Target: density of LaH2 (fluorite) equal to 5.16 g/cm³ ± 0.01 g/cm³, varying the biaxial strain in the (001) plane. Method: PET-MAD-S 1.6, run in UPET. Calculations are available only at the following settings: -1, -0.5, 0, +0.5 and +1 %.

At -1 % the calculation yields 5.19 g/cm³. The current result is too high, and stretching a crystal usually lowers its density. The search therefore moves to 0 %. Result: 5.12 g/cm³.

The linear estimate based on the last two runs is -0.57 %. At -0.5 %, the nearest setting available, the result is 5.16 g/cm³. The deviation from 5.16 g/cm³ is within the tolerance. The search is complete after three runs.